We look for the share of In replaced by Al at which the lattice parameter c of GaIn2As3 (Cm) reaches 9.7840 Å, within 0.0200 Å, using PBE in the unnamed code. Any run has to use one of 0, 12.5, 62.5, 75 and 100 %.

Starting at 0 %, the calculation yields 10.1807 Å.
Because the first run already sat at one end of the range and came out too high, the search can only move to one side. With 12.5 %, the result is 10.1179 Å.
From a straight line through the two latest results, the target should lie near 79 %. The closest setting, 75 %, gives 9.7825 Å.
After three runs, 75 % gives 9.7825 Å, which meets the target of 9.7840 Å.